We looked for the biaxial strain in the (0001) plane at which the band gap of HfSnO4 (P-3m1) comes to 1.914 eV, allowing a tolerance of 0.030 eV. Each run used rVV10 in Quantum ESPRESSO. The crystal structures were relaxed beforehand with PBE+D3(BJ), a different method from the one used for the values here. Calculations are available only at the following settings: -2, -1, 0, +1 and +2 %.

A first calculation at 0 % yields 2.074 eV.
Too high so far, and one point is not enough to choose a direction. The second run, at -1 %, gives 2.245 eV.
A straight-line estimate through the last two runs lands at about +0.9 %. Since +1 % is the nearest available setting, that was run next, giving 1.903 eV.
The search is finished: the result lies within the tolerance, reached in three runs.